Using PBE in GPAW 26.7.0, I vary the pressure until the volume per atom of Na2LiSc3S6 (P2/m) is 18.189 Å³ to within 0.200 Å³. My runs have to be done at one of 0, 5, 10 and 20 GPa.

At 0 GPa the result is 18.581 Å³. So far the result is too high. I know that pressure lowers the volume per atom, so the next setting to try was 10 GPa. It gave 16.617 Å³.

The target lies between the results at 0 GPa and 10 GPa, so I tried 5 GPa, which lies between them. It gives 17.462 Å³. I have to stop without a match. The target of 18.189 Å³ falls between the results for 0 GPa and 5 GPa, and no setting lies between those two. Neither result is close enough. 0 GPa comes nearest, at 18.581 Å³. Interpolating linearly, the target would be reached at about 1.8 GPa.